Target minimum direct gap among films that contain nitrogen

This search looked among 10 films that contain nitrogen for one with a minimum direct gap of 1.130 eV, within 0.090 eV, calculating one candidate after another with PBEsol in the unnamed code.

The table below lists the mean nearest-neighbour distance of each candidate, taken from earlier calculations.

```
candidate,crystal structure,film,mean nearest-neighbour distance (Å)
SiGeN2O(100),P2_1,9.6 Å,1.68
ScInN2(010),Cm,5.3 Å,2.05
InBSbN(11-20),R3m,3.6 Å,1.78
Hf2CN4(10-11),P-3m1,8.5 Å,1.71
Ga3AlN4(010),Cm,7.9 Å,1.87
Ga2PN(11-20),P3m1,7.0 Å,2.00
AcN(10-10),wurtzite,7.3 Å,2.37
Ba2ZnAsN(010),P2_1/m,6.2 Å,2.23
YScInN3(110),I4mm,7.0 Å,2.23
ScGa2InN4(11-20),P3m1,8.4 Å,1.96
```

For films that contain nitrogen, a larger mean nearest-neighbour distance had mostly gone with a smaller minimum direct gap in earlier results, and this was used to decide which candidate to try.

First, Ba2ZnAsN(010) was calculated: 0.360 eV. Too low, so the search moved to a smaller mean nearest-neighbour distance, choosing ScInN2(010) at 2.05 Å. It gave 1.134 eV. That result was within the tolerance, and the search among the crystals ended with this one.